At which share of As replaced by Sb does the mean nearest-neighbour distance of Ga2In2AsP3 (Pmm2) reach 2.4693 Å, within 0.0010 Å? Calculations with PET-OMat-S in UPET answer this. The available runs use 0, 33.3, 66.7 and 100 %, and nothing lies in between.

The first run, at 66.7 %, gives 2.4773 Å.

Too high, and with only one run we cannot yet choose a direction. At 33.3 %, the second run yields 2.4688 Å. This lies within the tolerance, so the search stops after two runs.